Strain normal to the plane of SnSe (rock salt) as a function of biaxial strain in the (110) plane

At which biaxial strain in the (110) plane does the strain normal to the plane of SnSe (rock salt) reach 1.37 %, within 0.20 %? rSCAN calculations in VASP 6.6.1 are used to find out. Runs are available only at -2.4, -1.2, +1.2 and +2.4 %.

Run 1 at +1.2 %: -0.85 %. The last result is too low. Given that a crystal that is stretched in a plane usually gets thinner across it, the search continues with -1.2 %. The result there is 0.87 %. A straight line through the last two runs reaches the target at about -1.9 %. The nearest available setting, -2.4 %, gives 1.78 %. The available settings do not reach 1.37 % within the tolerance. It lies between the results for -2.4 % and -1.2 %, which are neighbours. -2.4 % is nearest, with 1.78 %. By linear interpolation, the target corresponds to about -1.9 %.